Adjusting biaxial strain in the (0001) plane to reach a target volume per atom in SiSn (wurtzite)

For SiSn (wurtzite), the biaxial strain in the (0001) plane is varied until the volume per atom comes to 26.8 Å³ within 0.1 Å³, with each run calculated by LDA in CP2K. Runs are possible only at the following settings: 0, +0.75, +1.5 and +2.25 %.

The search begins at 0 %, which gives 25.9 Å³. Our value at this stage is too low, and stretching a crystal usually gives it more volume. The next setting is therefore +0.75 %, with a result of 26.2 Å³. The linear estimate through the last two points is about +2.25 %. At +2.25 %, the nearest setting available, the result is 26.8 Å³. That is close enough to 26.8 Å³, and the search stops after three runs.

All of the runs mentioned above appear in the following table, in the order they were carried out.

\begin{tabular}{lr}
\hline
strain (\%) & volume per atom (Å³) \\
\hline
0 & 25.9 \\
0.75 & 26.2 \\
2.25 & 26.8 \\
\hline
\end{tabular}